**A crystal with a target elastic constant C12 among crystals with the zinc-blende structure**

The target is an elastic constant C12 of 81 GPa, within 8 GPa, among 11 crystals with the zinc-blende structure. Each candidate's elastic constant C12 is calculated in turn with PET-OMat-S in UPET 0.3.1. Previous calculations provide the mean nearest-neighbour distance for all candidates, as follows:

| candidate | mean nearest-neighbour distance (Å) |
|---|---|
| InBi | 2.97 |
| MgSe | 2.60 |
| CdTe | 2.87 |
| HfC | 2.18 |
| FeN | 1.83 |
| SnC | 2.20 |
| AlSb | 2.70 |
| MgS | 2.47 |
| HgS | 2.60 |
| NiN | 1.87 |
| CoN | 1.84 |

Earlier results for crystals with the zinc-blende structure show that those with a larger mean nearest-neighbour distance mostly have a lower elastic constant C12. I used this to choose the candidates. For MgSe, the first candidate, the result is 39 GPa. Since the value is too low, the next choice is MgS, whose mean nearest-neighbour distance is smaller at 2.47 Å. The result is 48 GPa. A linear estimate through the last two results puts the mean nearest-neighbour distance at about 1.99 Å. The nearest remaining crystal, NiN at 1.87 Å, gives 202 GPa. Too high. I moved to a larger mean nearest-neighbour distance with SnC (2.20 Å), which gives 79 GPa. This is the crystal I was looking for, so the search ends here.